The biaxial strain in the (0001) plane required for a chosen density in LaAl2BiO6 (R32)

We wish to determine the biaxial strain in the (0001) plane for which LaAl2BiO6 (R32) has a density of 7.396 g/cm³, allowing a tolerance of 0.030 g/cm³. Each trial is a calculation with PBE, carried out in GPAW. Only the settings -4.5, -3, -1.5 and 0 % may be used for runs. Intermediate values are not accessible.

The calculation at −1.5 %, our starting point, gives 7.565 g/cm³.

Because stretching a crystal usually lowers its density, a result that is too high tells us on which side of the current setting to look. The next run uses 0 % and yields 7.396 g/cm³. The result therefore meets the target within the tolerance. In total, two runs were needed.